Solution: choosing the biaxial strain in its plane that gives HfSe2 (single layer) its wanted ionisation energy

The task is to find the biaxial strain in its plane at which HfSe2 (single layer) has an ionisation energy of 5.216 eV, within 0.020 eV. The runs use PBE+SOC in GPAW 26.7.0. The crystal structures were relaxed beforehand with another method, PBEsol. Only the following settings are available: 0, +1, +2 and +4 %.

Run one is made at +4 % and gives 5.605 eV. At the outermost setting the value was already too high. The remaining settings therefore all lie on one side, and +2 % comes next, giving 5.430 eV.

The straight line through the last two points meets the target near -0.4 %. Next, then, is 0 %, with 5.227 eV. The search therefore ends here, after three runs, with a result close enough to 5.216 eV.